The task is to find which of 9 crystals that contain selenium has a band gap of 1.999 eV, to within 0.050 eV. The band gap is calculated for one candidate at a time with GLLB-SC in GPAW. Structural relaxation was carried out separately, with PBE, prior to these calculations.

Each candidate's mean atomic mass is known in advance, as shown here.

```
candidate     structure  mean atomic mass (u)
Cd3Te2Se           P3m1                 111.9
Zn3Cd2PbSe6          Cm                  91.8
InAgSeS      I2_12_12_1                  83.4
ZnCdSe2           P-4m2                  83.9
Mg2Zn2Te3Se        Pmm2                  80.1
Mg4Te2SeS          Imm2                  57.9
ZnCd2Se2S            Cm                  80.0
Zn4TeSe2S          Ama2                  72.4
Ge5Te3SeS            Cm                  85.7
```

For crystals that contain selenium, previous results indicate that the band gap is mostly smaller where the mean atomic mass is higher. The choice of the next candidate follows this trend.

We began with ZnCdSe2, which gives 1.523 eV.

Next comes Zn4TeSe2S, chosen for its lower mean atomic mass of 72.4 u because the last result was too low, and it yields 1.979 eV.

This crystal meets the requirement, and no further candidates need checking.